Using PET-OMAD-S in UPET 0.3.1, I search for the thickness of a film with (001) faces at which the surface energy of AlAu2 (I4/mmm) equals 1.438 J/m², within 0.001 J/m². For this question, I am limited to 4.4, 8.7, 13.1 and 17.4 Å.

I start with a run at 13.1 Å and obtain 1.436 J/m².

That is too low, and a single run does not tell me which way to go, so I make a second run at 17.4 Å. It gives 1.438 J/m². With this I have reached 1.438 J/m² within the tolerance, after two runs in all.